**Adjusting the biaxial strain in the (0001) plane to reach a target band gap in SnC (P6_3mc)**

The task was to determine the biaxial strain in the (0001) plane that brings the band gap of SnC (P6_3mc) to 1.363 eV within 0.030 eV. I used PW91 in PySCF 2.15.1 for this. The crystal structures had been relaxed beforehand with PBE. As it stands, we can compute results at 0, +1.2, +2.4 and +3.6 % and at no other settings.

A first run at 0 % gave a value of 1.537 eV.
With the extreme setting of the first run giving too high a result, every remaining candidate lay on a single side of it. Of these, +2.4 % was tried next, and the calculation returned 1.133 eV.
Drawing a straight line through the last two results, one arrives at about +1.0 %. The closest setting available is +1.2 %, and it gave 1.356 eV.
With this result the target is met within the tolerance, after three runs.